The task is to find, among 13 films that contain zirconium, one with a density of states near the Fermi level of 0.656 states/eV per atom, give or take 0.020 states/eV per atom. Candidates are calculated one by one with PBE in the unnamed code. The mean nearest-neighbour distance of every candidate is known from earlier calculations and is listed here.

| candidate | crystal structure | film | mean nearest-neighbour distance (Å) |
|---|---|---|---|
| ZrWSi2(010) | Pmc2_1 | 15.0 Å | 2.53 |
| Zr3VRu3Si2(10-10) | P-62m | 11.5 Å | 2.59 |
| SrZrGa2Ag2(100) | Imm2 | 8.6 Å | 2.74 |
| Zr2VN3(10-10) | – | 8 Å, V at the surface | 2.18 |
| ZrTiN2(11-20) | R-3m | 6.3 Å | 2.06 |
| Zr3RuW2Si3(010) | Amm2 | 6.1 Å | 2.58 |
| ZrHfCrN3(110) | I4mm | 4.5 Å | 2.13 |
| Zr2Al(101) | I4/mcm | 4.2 Å | 2.83 |
| Zr2TiVSi4(100) | – | 8 Å, V at the surface | 2.50 |
| ZrHfSi2(010) | – | 11 Å, Zr at the surface | 2.57 |
| ZrHfN(100) | Pmn2_1 | 8.2 Å | 2.16 |
| Zr3HfNb2C3N3(10-10) | P31m | 4.8 Å | 2.08 |
| ZrTiSi2(100) | – | 8 Å, Ti at the surface | 2.51 |

Earlier results for films that contain zirconium show that those with a larger mean nearest-neighbour distance mostly have a higher density of states near the Fermi level as well, which helps to guide the choice.

The first candidate is SrZrGa2Ag2(100), with a density of states near the Fermi level of 0.786 states/eV per atom. To bring the value down, the next choice has a smaller mean nearest-neighbour distance: Zr3VRu3Si2(10-10), at 2.59 Å, giving 0.883 states/eV per atom. Here the rule of thumb fails: the value for Zr3VRu3Si2(10-10) moves away from the target, so the mean nearest-neighbour distance cannot be all that matters. The search carries on. Since the value is above the target, a crystal with a smaller mean nearest-neighbour distance comes next. Zr2TiVSi4(100), whose mean nearest-neighbour distance is 2.50 Å, yields 0.644 states/eV per atom. With 0.644 states/eV per atom, Zr2TiVSi4(100) hits the target of 0.656 states/eV per atom, after three runs in total.